Target: a mean nearest-neighbour distance of 2.413 Å for SiGe (zinc blende), tolerance 0.001 Å. Variable: biaxial strain in the (110) plane. Calculations: Tersoff in LAMMPS 22 Jul 2025. The accessible settings are limited to -1, 0, +1 and +2 %.

Run 1 at 0 %: 2.400 Å. The current value is too low. Since stretching a crystal usually moves its atoms apart, the next run uses +2 %. It gives 2.413 Å. This satisfies the tolerance, so no further runs are needed. Total: two runs.